The task is to find, among 12 crystals of space group Imm2 that contain selenium, one with a minimum direct gap of 1.64 eV, to within 0.08 eV. Each candidate is calculated separately with HSE06@PBE in GPAW. Before these calculations, the structures had been relaxed with another method, PBEsol.

Each candidate's mean atomic mass is known from the start and appears in the following table.

```
candidate	mean atomic mass (u)
Mg2Pb3SeS4	87.7
Zn3TeSeS	72.5
MgZn2SeS2	49.7
ZnCd2Se3	87.9
Cd2HgSe2S	102.6
Zn2HgSeS2	79.1
Mg2HgSeS2	65.4
MgZn2Te2Se	81.5
Cd2HgSeS2	94.8
Mg3TeSeS	51.9
Zn2BeSeS2	47.1
Mg6Zn2Te7Se	78.0
```

Within crystals of space group Imm2 that contain selenium, the minimum direct gap has mostly been smaller where the mean atomic mass is higher, according to earlier results. This rule, limited to crystals of space group Imm2 that contain selenium, steers the choice of candidates.

1. The search starts with Mg2HgSeS2, which gives 2.28 eV.
2. Since the result lies above the target, we turn to a crystal with a higher mean atomic mass. This is Zn2HgSeS2, at 79.1 u, and it gives 1.56 eV.

This crystal meets the target of 1.64 eV, and the search stops after two runs.